Using the unnamed code and PBEsol, we search for the pressure at which AlMo3 (Pm-3n) reaches a phonon-limited resistivity at 300 K of 15.6 μΩ cm within 0.2 μΩ cm. Calculations are available only at the following settings: 0, 3, 6 and 12 GPa.

At 0 GPa, the first result is 19.5 μΩ cm. Here the first result is too high, and it came from an extreme setting. That leaves settings on one side only. Taking 3 GPa next, we obtain 18.3 μΩ cm.

Fitting a straight line to the last two results puts the target at roughly 9.8 GPa. Running at 12 GPa, the nearest setting, gives 15.6 μΩ cm. We have reached the target of 15.6 μΩ cm within the tolerance, so we stop.

Gathered in one place, the runs of this exercise are listed below in the sequence in which they were made.

\begin{tabular}{lr}
\hline
pressure (GPa) & resistivity from phonons at 300 K (μΩ cm) \\
\hline
0 & 19.5 \\
3 & 18.3 \\
12 & 15.6 \\
\hline
\end{tabular}